The aim is to find the share of Te replaced by Se at which the mean nearest-neighbour distance of BiSb3Te6 (single layer) reaches 3.026 Å, to within 0.010 Å. This is determined from calculations with PET-OMat-S+D3(BJ) in UPET 0.3.1. Calculations are available only at 0, 33.3, 50, 83.3 and 100 %.

Starting at 100 %, the result is 2.819 Å. With the first result too low at an end of the range, only one side of the settings was left to try. Setting 83.3 % came next and yielded 2.842 Å. The last step went the right way but not far enough, so the next run is at 50 %. It gives 2.887 Å. Continuing in the same direction, the next run at 33.3 % gives 2.895 Å. The change was in the right direction but insufficient. At 0 %, further along, the result is 3.021 Å. This lies within the tolerance, so the search ends here.